# Adjusting the biaxial strain in the (11-20) plane to reach a target minimum direct gap in BiFeO3 (R3c)

Here we search for the biaxial strain in the (11-20) plane that gives BiFeO3 (R3c) a minimum direct gap of 4.120 eV, to within 0.010 eV. The calculations are done with HISS, using the unnamed code. These calculations did not relax the structures themselves. The structures had already been relaxed with HSE06. To answer this, we work with a short list of settings: -2, -1, 0, +1 and +2 %. No other settings can be used for the runs.

As a starting point we choose +2 %, and the calculation gives 4.377 eV.
With 0 %, the next run gives 4.259 eV. We chose this setting because the first run, made at one end of the range, gave a value that was too high, which leaves only the settings on one side.
The last two runs define a straight line, and that line reaches the target near −2.4 %. The closest setting on offer is −2 %. It gives 4.119 eV.
We have reached 4.120 eV within the tolerance, and the search ends here.

To keep track of the steps, all runs are collected here in the order they were carried out.

\begin{tabular}{lr}
\hline
strain (\%) & minimum direct gap (eV) \\
\hline
2 & 4.377 \\
0 & 4.259 \\
-2 & 4.119 \\
\hline
\end{tabular}